Which of the crystals that contain magnesium has the wanted minimum direct gap

The task was to find a crystal with a minimum direct gap of 3.12 eV, within 0.10 eV, among 9 crystals that contain magnesium. Calculations used PBE+D3(BJ) in CP2K 2026.2, one crystal after another.

We started from earlier results. The table gives the volume per atom for each candidate.

| candidate | volume per atom (Å³) |
|---|---|
| BaMg2Sb2 (P-3m1) | 32.2 |
| MgPb5Te3Se3 (P3m1) | 39.2 |
| NaMgAs (P4/nmm) | 22.4 |
| Mg3As2 (P-3m1) | 21.1 |
| NaMgHBr2 (P2/m) | 20.9 |
| MgAg2GeS4 (I-4) | 22.2 |
| Mg2SnSe3 (Immm) | 23.0 |
| RbMgF3 (cubic perovskite) | 13.8 |
| MgO (P4_2/mnm) | 12.6 |

For crystals that contain magnesium, earlier data linked volume per atom and minimum direct gap. A larger volume per atom mostly came with a smaller minimum direct gap. That guided which candidate we tried. First came NaMgAs. Its minimum direct gap was 1.10 eV. The value fell short, so we moved to a smaller volume per atom. MgO, at 12.6 Å³, gave 3.10 eV. That result lay within the tolerance. This was the crystal looked for, found after two runs.